The aim of this search is to identify, among 8 sheets that contain lead, one whose ionisation energy equals 4.58 eV to within 0.10 eV. Each candidate was calculated individually with VASP at the r2SCAN level. The structures employed here were taken from earlier relaxations performed with rev-vdW-DF2. The table below gives the band gap of each candidate, taken from earlier calculations.

```json
[
  {"candidate": "SnPbO2", "form": "single layer", "band gap (eV)": 2.97},
  {"candidate": "PbSe", "form": "3 layers", "band gap (eV)": 1.33},
  {"candidate": "PbSb2Te4", "form": "2 layers", "band gap (eV)": 0.53},
  {"candidate": "PbBr2", "form": "single layer", "band gap (eV)": 3.28},
  {"candidate": "PbCl2", "form": "single layer", "band gap (eV)": 3.55},
  {"candidate": "Pb3SO6", "form": "single layer", "band gap (eV)": 3.15},
  {"candidate": "PbSeO3", "form": "single layer", "band gap (eV)": 4.18},
  {"candidate": "PbO", "form": "3 layers", "band gap (eV)": 2.04}
]
```

Among sheets that contain lead, a larger band gap has in earlier results mostly gone with a higher ionisation energy. The selection of candidates was guided accordingly.

For Pb3SO6, taken first, the result is 6.23 eV. The value lies above the target. The next candidate, PbSe, has a smaller band gap of 1.33 eV and yields 4.59 eV. Its value matches the target of 4.58 eV within the tolerance, so this is the crystal being looked for.